At which strain along [001] under uniaxial stress does the density of VWN2 (Imm2) come to 11.39 g/cm³, within 0.01 g/cm³? Calculations with PBE, performed in VASP, are used to answer this. Calculations are available only at the following settings: 0, +0.8, +1.6 and +2.4 %.

A first calculation at 0 % yields 11.45 g/cm³. With the result too high, the next setting is chosen on the side indicated by physics: stretching a crystal usually lowers its density. The run at +0.8 % returns 11.39 g/cm³. The result is close enough to the target, and the search stops after two runs.